For ZnRh2O4 (spinel), which biaxial strain in the (001) plane gives a strain normal to the plane of -1.627 % within 0.200 %? Calculations with PBE in VASP answer this. The calculations cover -2, -1, +1 and +2 %. No other settings are available.

Start at -1 %. Result: 1.120 %. The last result was too high. The next step follows because a crystal that is stretched in a plane usually gets thinner across it. It is +1 %, which gives -1.133 %. Moving the right way, but not yet there. Next run: +2 %. It gives -2.290 %. The target -1.627 % sits between the results for +1 % and +2 %. These settings are neighbours, and no setting lies between them. Neither result is within the tolerance. Best result: -1.133 %, from +1 %. Estimated crossing point on a straight line: about +1.4 %.